### Screening crystals of three elements for a target band gap

Among 10 crystals of three elements, the aim is to find one whose band gap is 2.50 eV, within 0.20 eV. Each candidate is calculated in turn with HSE06 using VASP 6.6.1. The crystal structures had been relaxed with PBE before these calculations. The table below gives the mean atomic mass of every candidate, which is known in advance.

```
candidate  structure  mean atomic mass (u)
HfTi3O8         P3m1                  37.5
TaSbO5            Pm                  54.7
Ga4AsP3        P-43m                  55.8
Na2PdO6          R-3                  27.6
GeSb2Te4       I-4m2                 118.1
Al5AsP4          R3m                  33.4
Ta5NbN6          P-6                  90.1
TaInS2      P6_3/mmc                  90.0
Al2GaN3       P6_3mc                  27.6
Ga4BiAs3       P-4m2                  89.1
```

Among crystals of three elements, a higher mean atomic mass has mostly gone with a smaller band gap in earlier results, and the search uses this as a guide.

1. The search starts with Ta5NbN6, whose band gap comes out as 0.00 eV.
2. The result is below the target. The next candidate, TaSbO5, has a lower mean atomic mass of 54.7 u and gives 2.55 eV.

This is the crystal the search was looking for, found after two runs.